The biaxial strain in the (010) plane at which CoNi3Si8 (Cmmm) reaches the wanted volume per atom

For CoNi3Si8 (Cmmm), we want a volume per atom of 12.995 Å³ (within 0.010 Å³) and ask which biaxial strain in the (010) plane gives it. Calculations with r2SCAN in VASP 6.6.1 were used to find out. Only the settings 0, +0.75, +1.5 and +2.25 % were possible for the runs.

We started at 0 % and got 12.741 Å³. Since stretching a crystal usually gives it more volume and our value was too low, it made sense to try +0.75 % next. That run gave 12.823 Å³. From a straight line through the last two runs we expect the target at about +2.32 %. The nearest setting is +2.25 %, giving 12.989 Å³. That lies within the tolerance of the target, so no more runs are needed.